The task is set for ZnCdCl4 (single layer). At which biaxial strain in its plane does its band gap come to 3.99 eV, within 0.01 eV? Calculations with LDA in CP2K are used to answer this. The runs are limited to 0, +1.2, +2.4 and +3.6 %.

First, +2.4 % is tried. It gives 3.93 eV. Too low a value is obtained. One run does not show the direction. A second run is therefore made at +3.6 %, with 3.85 eV. The target is placed at about +1.5 % by a straight line through the last two runs. The run at +1.2 %, the nearest setting, gives 3.99 eV. With this, the tolerance is met after three runs. No further runs are made.